This search looks for the biaxial strain in the (001) plane at which ZrTiCrN3 (Imm2) has a volume per atom of 10.367 Å³, within 0.020 Å³. Each run uses SevenNet-0 in SevenNet 0.13.0. Runs are available only at -2, -1, 0, +1 and +2 %.

Starting at 0 %, the calculation gives 10.416 Å³.

So far the result is too high. Because stretching a crystal usually gives it more volume, the search moved to -2 %. That run gave 10.272 Å³.

From a straight line through the last two runs, the target lies at about -0.7 %. At -1 %, the nearest setting, the result is 10.336 Å³.

No available setting reaches 10.367 Å³ within the tolerance. The bracketing neighbours are -1 % and 0 %. The closest result is 10.336 Å³, from -1 %. A straight line through both results crosses the target at roughly -0.6 %.